So here's the problem: of 9 films that contain tungsten, which one has a surface energy of 3.222 J/m², to within 0.080 J/m²? We'll compute the surface energy one candidate at a time, with PBEsol in Quantum ESPRESSO 7.5. The table below lists the mean nearest-neighbour distance for every candidate, taken from earlier calculations.

| candidate | crystal structure | film | mean nearest-neighbour distance (Å) |
|---|---|---|---|
| WMoSi4(100) | C2/m | 7.8 Å | 2.532 |
| Nb2W3(010) | Fmmm | 4.5 Å | 2.631 |
| WMo4(010) | Fmmm | 6.7 Å | 2.653 |
| Sr2ZnWO6(010) | P2_1/c | 11.2 Å | 1.993 |
| VWMoSi6(100) | Fmm2 | 4.5 Å | 2.481 |
| W2Mo(010) | Fmmm | 4.5 Å | 2.570 |
| WMo(010) | Cmmm | 13.4 Å | 2.671 |
| HfWO4(010) | Pmmm | 17.1 Å | 1.991 |
| TiWAsP(010) | Imm2 | 5.0 Å | 2.413 |

Earlier results for films that contain tungsten show that those with a larger mean nearest-neighbour distance mostly have a higher surface energy. That gives us a way to choose the next candidate. First we calculate VWMoSi6(100). The result is 2.347 J/m². Since that's too low, we look for a larger mean nearest-neighbour distance. For WMo(010) the mean nearest-neighbour distance is 2.671 Å, and the result is 3.350 J/m². If we draw a straight line through the last two points, the target sits at a mean nearest-neighbour distance near 2.647 Å. The closest remaining candidate is WMo4(010), at 2.653 Å, which gives 3.263 J/m². This is close enough to the target of 3.222 J/m², so the search can stop with this crystal.